# Share of Zn replaced by Mg as a means of setting the volume per atom of ZnSiN2 (R-3m)

For ZnSiN2 (R-3m), the question is which share of Zn replaced by Mg brings the volume per atom to 8.84 Å³, within 0.01 Å³. This is answered by calculations with SevenNet-l3i5 in SevenNet. Runs are limited to 0, 25, 50, 75 and 100 %, and no intermediate settings are available.

A first calculation is made at 25 % and gives 8.82 Å³. Because this is below the target and one run cannot show the trend, a second run at 75 % is needed. It yields 8.69 Å³. Reversing direction after a step that went the wrong way, we run at 0 % and find 8.88 Å³. Between the neighbouring settings 0 % and 25 % the result passes the target of 8.84 Å³, but neither of them falls within the tolerance. Of the two, 25 % comes closest, with 8.82 Å³. Interpolating linearly, the target would be reached at about 17 %.

The table below gives the complete set of runs described here, in chronological order.

```
share replaced (%),volume per atom (Å³)
25,8.82
75,8.69
0,8.88
```